At which biaxial strain in the (0001) plane does the minimum optical phonon frequency of Al (hcp) reach 138.61 cm⁻¹, within 0.50 cm⁻¹? We answer this with PBEsol calculations in the unnamed plane-wave code. Only a fixed set of settings can be used. These are -1, -0.5, 0, +0.5 and +1 %.

We start at +1 %. The result is 144.02 cm⁻¹. The first run used the setting at one end of the range, and its result was too high. Only settings on one side remain. The next run uses 0 % and gives 141.20 cm⁻¹. A linear estimate puts the target at about −0.92 %. We choose the nearest setting, −1 %. The run gives 134.02 cm⁻¹. We draw a straight line through the last two results. It meets the target near −0.36 %. We run at −0.5 %, the closest setting, and get 138.65 cm⁻¹. This is close enough to 138.61 cm⁻¹. The search ends after four runs.